Share of Zn replaced by Mg required for a target formation energy in Zn6Al3GaO12 (Cm)

To find the share of Zn replaced by Mg giving Zn6Al3GaO12 (Cm) a formation energy of −2.2951 eV/atom (tolerance 0.0300 eV/atom), a series of PBE calculations was run in VASP 6.6.1. Calculations are available only at the following settings: 0, 16.7, 50, 83.3 and 100 %.

A first calculation at 83.3 % yields −2.5069 eV/atom. The value lies below the target. To fix the direction, a further run at 16.7 % is made. It gives −2.0558 eV/atom. The linear estimate is 52 %. The next run is therefore at 50 %, and it gives −2.2856 eV/atom. The result is within the tolerance, so no further runs are needed. Total: three runs.